**A crystal with a set shear modulus, sought among crystals of two elements**

A search is made among 15 crystals of two elements for a shear modulus of 38.7 GPa, within 3.0 GPa. One candidate at a time is calculated, with SevenNet-l3i5 in SevenNet.

The candidates and their volume per atom, taken from earlier calculations:

```
candidate,structure,volume per atom (Å³)
CdSe,rock salt,23.8
SiO2,P4_12_12,15.4
Al3Co,Cu3Au type,13.6
Ga2Ir,P4/mmm,17.6
BP,zinc blende,11.7
GdY5,Amm2,32.9
SiSn3,P-4m2,31.5
HfCu,CsCl type,16.9
NbP,WC type,16.1
Pt3Pb,Cu3Au type,17.7
NiRu5,P-3m1,13.7
Ag2Pd7,P-31m,15.9
Th5Sn3,P6_3/mcm,31.1
IrRu5,R32,14.0
Ta3Mo2,Fmmm,17.3
```

Previous results for crystals of two elements indicate that a larger volume per atom mostly comes with a lower shear modulus. Candidates were chosen with this in mind. The search starts with Th5Sn3, for which a shear modulus of 17.9 GPa is obtained. Below target, so the next candidate has a smaller volume per atom: CdSe at 23.8 Å³, giving 27.1 GPa. The last two results, joined by a straight line, point to a volume per atom of about 14.6 Å³. Nearest among those left is IrRu5 (14.0 Å³), which gives 92.9 GPa. Above target, so the next candidate has a larger volume per atom: Pt3Pb at 17.7 Å³, giving 38.5 GPa. The crystal sought has been found.